Among 13 crystals that contain sulfur, one with a minimum direct gap of 1.669 eV within 0.100 eV is sought. PBE calculations in FLEUR, one candidate at a time. Before these calculations, all structures were relaxed with LDA. Already known mean atomic mass per candidate:

```
candidate,mean atomic mass (u)
ZnCdHgS3 (Imm2),79.09
ZrTiSn2S2O4 (I4mm),50.46
Ge2TeS (Cm),76.23
SrCaS2 (R-3m),47.95
Zn2SeS (P3m1),60.45
Zn6SeS5 (P3m1),52.63
Pb3TeSeS (P3m1),143.37
Zn4SeS3 (P3m1),54.58
IrSbS (Pmn2_1),115.35
MgS (P6_3mc),28.18
Na3LiS4 (P-3m1),25.52
ZrTiS4 (P-4m2),44.56
PbS (rock salt),119.63
```

Earlier results for crystals that contain sulfur show that a higher mean atomic mass mostly goes with a smaller minimum direct gap. This guides the choice of candidates. Starting with Pb3TeSeS: minimum direct gap 0.349 eV. Since the target is undershot, the next candidate is IrSbS, whose mean atomic mass is lower at 115.35 u, and it returns 0.935 eV. Linear estimate for mean atomic mass: about 80.25 u. Next ZnCdHgS3, the nearest remaining at 79.09 u: 0.773 eV. The result for ZnCdHgS3 runs against the rule of thumb, showing that more than mean atomic mass matters. The search continues. Since the result falls short, the next pick has a lower mean atomic mass: SrCaS2 at 47.95 u, yielding 2.906 eV. Linear estimate: mean atomic mass of about 66.01 u. Closest remaining candidate Zn2SeS (60.45 u) gives 1.656 eV. Close enough to 1.669 eV, so this is the crystal sought.